Using TPSS in VASP 6.6.1, I searched for the biaxial strain in the (0001) plane that brings the minimum direct gap of BN (P6_3/mmc) to 3.75 eV, within 0.01 eV. I took the crystal structures as relaxed with rev-vdW-DF2 and did not relax them again. Runs can be done at -1, -0.5, 0, +0.5 and +1 % and at no other setting.

The first run, at -0.5 %, gave 3.71 eV.

The value is too low, and one run alone does not show the direction. A second run at -1 % gave 3.75 eV.

Since this lies within the tolerance, no further runs were needed. The search took two runs in total.